Tuning the mean nearest-neighbour distance of MgZn4O5 (R3m) by biaxial strain in the (0001) plane

The question was at which biaxial strain in the (0001) plane the mean nearest-neighbour distance of MgZn4O5 (R3m) reaches 2.010 Å, within 0.001 Å. We answered it with MACE-MPA-0+D3(BJ) calculations in MACE 0.3.16. Runs were only possible at 0, +1.5, +3 and +4.5 %.

We started at 0 %, which gave 1.986 Å. Because stretching a crystal usually moves its atoms apart and the last result was too low, the next setting followed directly: +3 %. Its run gave 2.006 Å. The change was in the right direction and not large enough, so the next run went further, to +4.5 %, giving 2.010 Å. It lay within the tolerance, and the search stopped there.